## Picking one of the crystals that contain sulfur by its shear modulus

Which crystal should we pick? The candidates are 13 crystals that contain sulfur. The goal is a shear modulus of 23.8 GPa, within 1.0 GPa. We compute the shear modulus of each candidate separately, with MACE-MPA-0 in MACE. Before we start, here is the volume per atom of each candidate, taken from earlier calculations.

| candidate | volume per atom (Å³) |
|---|---|
| MgZn2CdS4 (Cm) | 22.373 |
| Ge5Se3S2 (C2/m) | 21.719 |
| AlGa2InS6 (Cm) | 20.718 |
| ZnS (rock salt) | 16.509 |
| Mg8Hg4TeSe4S7 (P3m1) | 26.621 |
| Hf2TiNbS8 (Cmm2) | 21.385 |
| TaNbS8 (P422) | 19.155 |
| Lu3ScS4 (Pm-3m) | 19.256 |
| Mg3Cd3SeS5 (P3m1) | 25.434 |
| SnPb5Se2S4 (Cmmm) | 27.888 |
| BaMgS2 (R-3m) | 25.252 |
| Zn6Cd6TeSe2S9 (P31m) | 24.568 |
| TiNbS4 (Cmmm) | 20.091 |

Among crystals that contain sulfur, a larger volume per atom mostly goes with a lower shear modulus. This guides our choice.

1. We begin with Ge5Se3S2. Its calculated shear modulus is 32.3 GPa.
2. Too high, so the next pick has a larger volume per atom. That is Zn6Cd6TeSe2S9, at 24.568 Å³, and it comes out at 19.9 GPa.
3. Draw a straight line through the last two results. It puts the target at a volume per atom of about 23.672 Å³. Of the candidates left, MgZn2CdS4 comes nearest, at 22.373 Å³. It gives 23.3 GPa.

We have found the crystal we were looking for. The search is over.